### Finding the strain along [0001] under uniaxial stress that gives Y2InN3 (P-3m1) a target density

At which strain along [0001] under uniaxial stress does the density of Y2InN3 (P-3m1) reach 6.72 g/cm³, within 0.01 g/cm³? We answer this with a series of PET-OMAD-S calculations in UPET. Because the runs could be performed only at -2, -1, 0, +1 and +2 %, the search for the wanted value is restricted to these settings.

Starting at 0 %, the calculation returns 6.76 g/cm³.

The value so far was too high. Because stretching a crystal usually lowers its density, the next run used +1 %, which gave 6.72 g/cm³. The result falls within the tolerance, which ends the search after two runs.